At which pressure does the lattice parameter c of Cr3SnO8 (C2/m) reach 4.4806 Å, within 0.0020 Å? Calculations with PBEsol in VASP answer this. Calculations are available only at 0, 3, 6 and 9 GPa.

Starting at 0 GPa gives 4.5145 Å. With the value too high and given that pressure usually shortens the lattice parameters, the next run uses 6 GPa. It gives 4.4893 Å. By a straight line through the last two results, the target lies at about 8.1 GPa. Run at the nearest setting, 9 GPa: 4.4812 Å. The target 4.4806 Å is met within the tolerance, which ends the search after three runs.

The table lists every run above in the order in which it was made.

```
pressure (GPa)   c (Å)
0               4.5145
6               4.4893
9               4.4812
```